The task is to find, among 11 films with (001) faces, a crystal whose electron affinity is 1.383 eV within 0.100 eV. I run PBEsol in VASP 6.6.1 for one candidate after another. For each candidate, the mean nearest-neighbour distance is known from earlier work, and I collect the values in the following table.

| candidate | crystal structure | film | mean nearest-neighbour distance (Å) |
|---|---|---|---|
| Ti2GeO6(001) | C2 | 11.9 Å | 1.74 |
| Ta3In3Se4O8(001) | – | 8 Å, Se at the surface | 2.08 |
| Ta2O5(001) | C2/c | 8.1 Å | 1.85 |
| KI(001) | rock salt | 14.0 Å | 3.49 |
| LiInO2(001) | I4_1/amd | 9.3 Å | 2.16 |
| MgS(001) | rock salt | 7.8 Å | 2.54 |
| NiWO4(001) | P2/c | 9.8 Å | 1.86 |
| SrS(001) | rock salt | 9.0 Å | 2.96 |
| CsBr(001) | rock salt | 10.8 Å | 3.57 |
| InSe(001) | Pnnm | 8.3 Å | 2.65 |
| Mg2ZnO3(001) | C2/m | 5.7 Å | 1.98 |

I choose the candidates using a trend from earlier results: among films with (001) faces, the electron affinity is mostly smaller where the mean nearest-neighbour distance is larger.

My first calculation is for SrS(001), which gives 2.145 eV. The result is above the target. I therefore choose KI(001), with a larger mean nearest-neighbour distance of 3.49 Å, and get 1.770 eV. Since the value is too high, I move to CsBr(001), whose mean nearest-neighbour distance is larger at 3.57 Å. The result is 1.391 eV. This is the crystal I was after, which ends the search.